### Finding a target minimum direct gap among crystals of space group P3m1

Among 9 crystals of space group P3m1, I looked for one with a minimum direct gap of 0.9 eV to within 0.1 eV, running HSE06 in VASP on one candidate after the other. Before these calculations, the structures had been relaxed with PBEsol.

Every candidate has a known mean atomic mass, shown in the following table.

| candidate | mean atomic mass (u) |
|---|---|
| ZnBeS2 | 35 |
| Sc2InN3 | 41 |
| MgCdTe2 | 98 |
| Zn2Cd4Se3S3 | 76 |
| Ga6As5P | 69 |
| Mg2SeS | 40 |
| MgZnHgS3 | 64 |
| Al3Ga3AsP5 | 43 |
| Cd2HgTe2Se | 127 |

The choice follows a trend seen in earlier results for crystals of space group P3m1: those with a higher mean atomic mass mostly have a smaller minimum direct gap.

I started with ZnBeS2 and got a minimum direct gap of 4.5 eV.

The result is above the target, so I moved to a crystal with a higher mean atomic mass, namely Cd2HgTe2Se at 127 u. It gives 0.5 eV.

Since the value falls short, a candidate with a lower mean atomic mass comes next. That is MgCdTe2 (98 u), which gives 2.2 eV.

The closest we got was 0.5 eV for Cd2HgTe2Se. Based on the computed values and the rule the search followed, the mean atomic mass we are looking for should lie between 98 u and 127 u. There is no untried candidate in that range, so the search stops here.